Using PBEsol in VASP, we looked for the strain along [001] under uniaxial stress at which the uniaxial stress of VNiCu (Imm2) comes to -4.03 GPa, allowing a deviation of 0.80 GPa. The available runs are restricted to -3, -1.5, +1.5 and +3 %, and intermediate settings were not computed.

The first run, at +1.5 %, gives 3.66 GPa. Given that more stretching needs more tensile stress, a value that is too high points toward -1.5 %, and the run there gave -4.38 GPa. This is within the tolerance, which ends the search after two runs.